**Biaxial strain in the (11-20) plane as a means of setting the mean nearest-neighbour distance of GeSnSe2 (R-3m)**

The question addressed here is what biaxial strain in the (11-20) plane gives GeSnSe2 (R-3m) a mean nearest-neighbour distance of 2.9163 Å, within 0.0030 Å. It is answered by a sequence of PBE calculations in VASP. Calculations are available only at the following settings: -3, -1.5, 0, +1.5 and +3 %.

Starting at −1.5 %, the value obtained is 2.8547 Å. So far the result is too low. It is known that stretching a crystal usually moves its atoms apart. The search therefore moves to +1.5 %, which yields 2.9065 Å.

Since the value approached the target without reaching it, the next setting, +3 %, lies further in the same direction. The result is 2.9151 Å. This is close enough to the target of 2.9163 Å to satisfy the tolerance. The search therefore ends, having required three runs.